We have 11 crystals that contain sulfur, and we want the one whose volume per atom comes to 24.2 Å³, give or take 0.2 Å³. Each candidate gets its own optPBE-vdW calculation in VASP 6.6.1.

Here is the mean atomic mass of each candidate, known before the search starts.

\begin{tabular}{lr}
\hline
candidate & mean atomic mass (u) \\
\hline
Zr3SeS5 (R3) & 57 \\
WS2 (R3m) & 83 \\
Ti3SeS5 (R3) & 43 \\
CuInS2 (I-42d) & 61 \\
HgS (P3\_221) & 116 \\
TaS2 (R3m) & 82 \\
H2C6S2I2O (P-1) & 31 \\
Hf3SeS5 (R3) & 86 \\
CrCoCuS4 (P222) & 43 \\
CuInS2 (P-4m2) & 61 \\
W4Te5S3 (Cm) & 122 \\
\hline
\end{tabular}

For crystals that contain sulfur, earlier results suggest that a higher mean atomic mass mostly goes with a larger volume per atom. That tells us which candidate to try.

1. First up is CuInS2 (I-42d), with a volume per atom of 22.2 Å³.
2. As the result falls short of the target, WS2, with a higher mean atomic mass of 83 u, is calculated next and gives 18.9 Å³.
3. That went the wrong way: WS2 took us away from the target. The mean atomic mass is only a rough guide. With the value below the target, W4Te5S3 is tried next for its higher mean atomic mass of 122 u. The result is 24.1 Å³.

This is the one, so we stop the search here.